Determination of the strain along [11-20] under uniaxial stress at which Al2In4Sb3As3 (P3m1) attains a target transverse strain

The question addressed here was at which strain along [11-20] under uniaxial stress the transverse strain of Al2In4Sb3As3 (P3m1) would equal 0.5 % to within 0.1 %. It was answered with PBEsol calculations in VASP 6.6.1. The grid of settings comprised -1.6, -0.8, +0.8 and +1.6 % only.

Starting at +0.8 %, we obtained -0.3 %. The result was too low. It is known that a crystal that is stretched in one direction usually shrinks across it. The search therefore moved to -0.8 %, and this run gave 0.2 %. According to a linear estimate based on the last two runs, the target lay at about -1.76 %. The next run was therefore made at -1.6 %, giving 0.5 %. This agreed with the target of 0.5 % within the tolerance, and no more runs were needed after three runs.

For reference, the runs were collected in the table below, arranged in the sequence in which they were made.

```
strain (%)  transverse strain (%)
0.8                          -0.3
-0.8                          0.2
-1.6                          0.5
```